### Identifying a crystal with a specified effective hole mass among crystals of space group P4/mmm

Among 8 crystals of space group P4/mmm, one with an effective hole mass of 2.13 mₑ within 0.07 mₑ is sought. Each candidate is calculated separately using LAK in VASP. The calculations used crystal structures relaxed with PBE. Earlier calculations provide the minimum direct gap for all candidates, as listed below.

| candidate | minimum direct gap (eV) |
|---|---|
| HfAl2SnO6 | 2.8 |
| HfAl2GeO6 | 2.9 |
| Ti2Ge3SnO9 | 2.6 |
| CsPbBr2Cl | 2.5 |
| Hf3SnPb2O9 | 2.8 |
| Ti3SnPb2O9 | 1.8 |
| Ba3Ti2SnO9 | 2.5 |
| BaHfAl2O6 | 3.0 |

The choice was guided by earlier results for crystals of space group P4/mmm, in which a larger minimum direct gap mostly comes with a larger effective hole mass.

The first candidate is CsPbBr2Cl, with an effective hole mass of 0.23 mₑ. The value is below the target, and BaHfAl2O6, with a larger minimum direct gap of 3.0 eV, is tried next. It gives 2.22 mₑ. A straight line through the last two results puts the target at a minimum direct gap of about 3.0 eV. Of the crystals left, HfAl2GeO6 comes nearest, at 2.9 eV, and gives 2.16 mₑ. The result matches the target of 2.13 mₑ, so this is the crystal sought. The search took three runs.